This entry records a search for the share of Sb replaced by Te at which AlSb (zinc blende) has a lattice parameter a of 6.1851 Å, to within 0.0003 Å. All runs use PET-MAD-S 1.6 in UPET 0.3.1. It should be recorded that runs were possible at 0, 6.25, 12.5 and 25 % and at no other settings.

The first run, at 25 %, gave 6.2043 Å.

Because the first run was made at the extreme setting and its result was too high, the search can proceed in one direction only. The run at 6.25 % followed and gave 6.1858 Å.

Since the last step did not go far enough, 0 % was tried next. The result was 6.1850 Å.

This result falls within the accepted tolerance around the target of 6.1851 Å. No further setting was tested.